### Search among crystals that contain vanadium for a given formation energy

The question here is which of 9 crystals that contain vanadium has a formation energy of −0.276 eV/atom, within 0.060 eV/atom. I calculated the formation energy for one candidate at a time with r2SCAN in VASP. The table below lists the volume per atom of each candidate, taken from earlier calculations.

```
candidate,volume per atom (Å³)
TaNbVC3 (P-3m1),10.5
VN (WC type),8.5
Nb2V2CN3 (P4mm),9.9
Hf3VC4 (Pm-3m),11.7
TaVNi6 (Pmm2),11.5
HfTiVN3 (P-3m1),10.0
Ti2TaVSi4 (Pmmm),14.4
V2GaInO8 (P2),10.4
NbVB (P3m1),13.1
```

In earlier results for crystals that contain vanadium, those with a larger volume per atom mostly had a higher formation energy. I relied on this when choosing the next candidate.

A first calculation for Nb2V2CN3 gave −1.000 eV/atom.

As the result was below the target, the next candidate needed a larger volume per atom. Hf3VC4, with 11.7 Å³, gave −0.907 eV/atom.

With the result too low, a larger volume per atom was called for, and NbVB (13.1 Å³) came next, giving −0.246 eV/atom.

This crystal is the one that was sought, and the search ended after three runs.